Target: a minimum direct gap of 1.2 eV, within 0.1 eV. Candidates: 8 crystals of space group R3 that contain oxygen. Method: vdW-DF-C09 in SIESTA 5.4.2, one candidate per run. The table lists the formation energy for each candidate, taken from earlier calculations.

| candidate | formation energy (eV/atom) |
|---|---|
| ScAlIn2O6 | −2.61 |
| Li2TaSbO6 | −2.33 |
| ScAlBi2O6 | −2.31 |
| V2CuHO6 | −1.90 |
| KV2HO6 | −2.20 |
| Na2NbBiO6 | −2.03 |
| Li2TaNbO6 | −2.89 |
| V2AgHO6 | −1.84 |

In earlier results for crystals of space group R3 that contain oxygen, those with a higher formation energy mostly have a smaller minimum direct gap. The choice of candidate follows this trend. The first candidate is V2CuHO6, with a minimum direct gap of 0.5 eV. The value falls short of the target, which points to a lower formation energy. KV2HO6, with −2.20 eV/atom, gives 2.2 eV. Drawing a straight line through the two latest points gives a formation energy near −2.02 eV/atom, so Na2NbBiO6 (−2.03 eV/atom) is next. It gives 1.2 eV. With this result, the crystal sought is found after three runs.